### On the strain along [001] under uniaxial stress required for a chosen transverse strain in Ni3CuSn2Bi (Cm)

Using VASP 6.6.1 at the PBEsol level, we search for the strain along [001] under uniaxial stress at which Ni3CuSn2Bi (Cm) attains a transverse strain of -0.900 %, to within 0.080 %. Runs are available exclusively at -2, -1, +1 and +2 %, and no intermediate settings were examined.

A first run is performed at -1 % and gives 0.402 %. The result to date is too high. It is established that a crystal that is stretched in one direction usually shrinks across it, so the search continues with +2 %, for which a value of -0.869 % is obtained. As this matches -0.900 % within the tolerance, the procedure is complete after two runs.